Among 11 crystals of 5 elements, the goal is an effective electron mass of 0.445 mₑ, within 0.010 mₑ. Candidates are calculated individually with PBEsol using VASP.

The band gap values below come from earlier calculations, one for each candidate.

| candidate | structure | band gap (eV) |
|---|---|---|
| Lu4ScAl2GaO12 | R3 | 3.8 |
| ZnCdGePbO6 | R3 | 0.5 |
| Li2HgSiTeSe3 | Cc | 0.9 |
| CsRbSnI2Br4 | I-4m2 | 0.6 |
| Mg2Sc2GaInC4 | I-42m | 0.4 |
| CaLiSiHO4 | P2_1 | 4.9 |
| Mg2Ag4Ge2Te5S3 | P1 | 0.4 |
| NaLiGeTeO6 | R3 | 3.1 |
| Zn4Si2GeSnO12 | R3 | 2.6 |
| NbAlSiGeO8 | I-4m2 | 3.3 |
| BaSrZrHfO6 | P4/mmm | 3.3 |

For crystals of 5 elements, earlier results show that those with a larger band gap mostly have a larger effective electron mass. That helps decide which candidate to try next. First up is CaLiSiHO4, and its effective electron mass is 0.493 mₑ. This is too high. Going to a smaller band gap leads to Lu4ScAl2GaO12, at 3.8 eV, which gives 0.440 mₑ. So this is the one, and the search ends after two runs.